### Finding the biaxial strain in the (001) plane that gives SnS2 (Fd-3m) the wanted volume per atom

Using CHGNet 0.3.0 in the chgnet package, I search for the biaxial strain in the (001) plane at which the volume per atom of SnS2 (Fd-3m) equals 25.02 Å³, within 0.01 Å³. The settings at which I am able to carry out runs are -0.5, 0, +0.5 and +1 %.

I begin at 0 %, which gives 24.85 Å³.

My result is too low at this point. Since stretching a crystal usually gives it more volume, the next setting should be +1 %. It gives 25.02 Å³.

I have reached the target of 25.02 Å³: +1 % gives 25.02 Å³, and the search needed two runs.